Finding the strain along [11-20] under uniaxial stress at which GaInSb2 (P3m1) reaches a target mean nearest-neighbour distance

The question here is at which strain along [11-20] under uniaxial stress the mean nearest-neighbour distance of GaInSb2 (P3m1) reaches 2.6780 Å, within 0.0008 Å, and we answer it with PBEsol calculations in GPAW 26.7.0. Keep in mind, though, that runs are possible at -3.6, -2.4, -1.2 and 0 % and nowhere in between.

The first run is at 0 %, and it comes out at 2.6938 Å. What we have so far is too high. Physics helps here: stretching a crystal usually moves its atoms apart. Following that, the next setting is -1.2 %, and it gives 2.6886 Å. From the last two runs, a straight line suggests about -3.6 %. So -3.6 % is next, being the nearest we have, and it comes out at 2.6780 Å. So we have hit the target of 2.6780 Å within the tolerance, and it took three runs in total.